### Lattice parameter c of AlGa2P3 (Imm2) as a function of share of Ga replaced by In

At what share of Ga replaced by In does the lattice parameter c of AlGa2P3 (Imm2) come to 5.5024 Å, within 0.0100 Å? Calculations with PBE in the unnamed code answer this. Values exist only at 0, 25, 50, 75 and 100 %, with no intermediate settings.

The search starts at 100 %, with 5.8053 Å. With the first run at the end of the range already too high, the remaining candidates lie on one side. Of these, 75 % comes next and gives 5.7236 Å. By a straight line through the two latest runs, the target lies at about 7 %, so 0 % is next, giving 5.5055 Å. This is within the tolerance of the target, and the search ends.